The task is to find the biaxial strain in the (100) plane that gives TiO2 (rutile) a strain normal to the plane of -0.991 % within 0.200 %. Each run is a PBE calculation in VASP. Only -1.5, -0.75, +0.75 and +1.5 % are available as settings for the runs.

The first run is at +1.5 % and gives -1.816 %. So far the value is too low. The next setting follows from the fact that a crystal that is stretched in a plane usually gets thinner across it, which points to +0.75 %. Its result is -0.917 %. That result is within the tolerance of the target, which ends the search. Between the calculated points, -0.991 % would be hit at about +0.812 %.